This page records a search for the pressure that gives KZnF3 (cubic perovskite) a Young's modulus of 115 GPa, within 2 GPa. All runs were made with PBEsol in VASP 6.6.1. Runs may be carried out at 0, 3, 6 and 12 GPa, and at no other settings.

First, 0 GPa is tried. This gives 95 GPa.

Too low a value was returned by the first run, made at an extreme setting. This left settings on a single side, of which 3 GPa was taken next. It gave 106 GPa.

The linear estimate from the last two runs is about 5.5 GPa. At 6 GPa, the closest setting available, 115 GPa is obtained.

Since the tolerance is satisfied, the search stops at this point, after three runs.